The question addressed here is which biaxial strain in the (10-10) plane gives ZrHf2N2 (R-3m) a volume per atom of 13.56 Å³, to within 0.04 Å³. Runs are carried out with PET-OMAD-S in UPET. Only the settings -2.4, -1.2, 0, +1.2 and +2.4 % are available for these runs.

Run one is made at 0 % and gives 13.79 Å³. It is known that stretching a crystal usually gives it more volume. With the present value too high, the search therefore moves to −1.2 %, which returns 13.57 Å³. That lies within tolerance of the target of 13.56 Å³, and the search stops after two runs.